I search 15 crystals of space group Cm for an effective electron mass of 0.293 mₑ, within 0.030 mₑ. Each candidate gets its own PBE calculation in VASP. The table below lists the band gap of each candidate from earlier calculations.

| candidate | band gap (eV) |
|---|---|
| Mg2ScGa3O8 | 2.51 |
| InBN2 | 0.79 |
| Cd3SeS2 | 0.82 |
| Zn4Cd4Te7S | 0.47 |
| Al4In3As2P5 | 1.14 |
| Si3Ge2 | 0.50 |
| AlInSbP | 0.41 |
| Cs4Sb3P3 | 0.51 |
| CsLiH4SO5 | 4.49 |
| CaZn5O6 | 1.14 |
| MgZnCd2O4 | 0.57 |
| Zn5Te2Se2S | 0.89 |
| YAl3PN3 | 1.21 |
| Al3Ga3In2N8 | 1.28 |
| Si3Sn2C5 | 1.09 |

Among crystals of space group Cm, a larger band gap mostly goes with a larger effective electron mass, according to earlier results. That guides which candidate I try.

1. I start with Zn4Cd4Te7S, which gives 0.065 mₑ.
2. Since the result lies below the target, I pick Al3Ga3In2N8, whose band gap is larger at 1.28 eV. It gives 0.170 mₑ.
3. Going by a straight line through the last two results, the target lies near a band gap of 2.23 eV. The closest remaining candidate is Mg2ScGa3O8, at 2.51 eV, which gives 0.300 mₑ.

This lies within the tolerance, so the search ends with this crystal after three runs.